**On the shear modulus of crystals of four elements and the choice of a crystal with a set value**

Which of 12 crystals of four elements comes to a shear modulus of 64.16 GPa, within 5.00 GPa, was determined through successive PET-OMat-S calculations in UPET 0.3.1, one candidate per run. For each candidate, the mean nearest-neighbour distance had already been calculated. These values are as follows.

```
candidate             mean nearest-neighbour distance (Å)
Ti2VMoSi8 (C222)                                    2.504
Mg2SiGeN4 (Pc)                                      1.854
TaNb3PN3 (Pm)                                       2.286
MgZnCd2Te4 (Aem2)                                   2.763
Ta3SbN4O4 (Cm)                                      1.954
TaVWC2 (R3m)                                        2.121
Ta5NbCo2S12 (P321)                                  2.384
Al2In3SbAs4 (R3m)                                   2.600
Al3Mo3SiGe2 (C2)                                    2.604
Mg2Si2As3P (C2)                                     2.387
Hf3Ti3Al6C10 (P-3m1)                                2.097
HfSi3Ge2N8 (Cm)                                     1.880
```

Among crystals of four elements, a larger mean nearest-neighbour distance has in earlier results mostly gone with a lower shear modulus, which served as a guide in choosing the next candidate. Starting with Al2In3SbAs4, the calculation gives a shear modulus of 26.12 GPa. This is too low, so a crystal with a smaller mean nearest-neighbour distance is taken next: Ta5NbCo2S12, with a mean nearest-neighbour distance of 2.384 Å. It gives 64.56 GPa. Its result meets the target of 64.16 GPa within the tolerance, which identifies it as the crystal sought.